A band gap of 2.67 eV, within 0.10 eV, is sought among 10 crystals of four elements. The band gap of each candidate is obtained separately from an r2SCAN calculation in VASP 6.6.1.

Already known for all of them, the mean atomic mass is shown in the following table.

| candidate | mean atomic mass (u) |
|---|---|
| Mg4Te2SeS (C2/m) | 57.9 |
| AlGa5As2N4 (P3m1) | 48.5 |
| Mg2GaIn3O8 (R-3m) | 42.2 |
| CsCdN3O6 (R3) | 34.8 |
| Nb2Ge2SnC (I-4m2) | 77.0 |
| PtRuSiGe (Pm) | 99.2 |
| HfTi2AlN (Cmcm) | 63.0 |
| AlHgAsSe (R3m) | 95.4 |
| V4AsPC2 (P-3m1) | 41.7 |
| Sc2GaInN4 (Pmm2) | 41.3 |

The choice is guided by earlier results for crystals of four elements, in which the band gap mostly falls as the mean atomic mass rises.

1. The first candidate is Mg4Te2SeS, with a calculated band gap of 0.96 eV.
2. As the result is too low, the search moves to a lower mean atomic mass and takes Sc2GaInN4 (41.3 u), which comes out at 1.97 eV.
3. Since the result lies below the target, the next candidate should have a lower mean atomic mass. The crystal CsCdN3O6, with 34.8 u, gives 2.75 eV.

The value is close enough to the target of 2.67 eV, so the search ends with this crystal.